**Worked example: the pressure at which Ge2TeS (Cm) reaches a given minimum direct gap**

The task is to find the pressure at which Ge2TeS (Cm) has a minimum direct gap of 0.44 eV, within 0.02 eV. Each trial is a WC calculation in SIESTA 5.4.2. It should be borne in mind that the atomic positions and cell shapes come from a prior relaxation with r2SCAN. Only the settings 0, 2, 4 and 6 GPa can be computed. Intermediate values are not available.

The first run, at 0 GPa, gives 0.60 eV. The opening run, at an extreme setting, gave too high a value. That leaves settings on a single side. Next is 2 GPa, with a result of 0.44 eV. The value is now close enough to 0.44 eV, and no further runs are needed.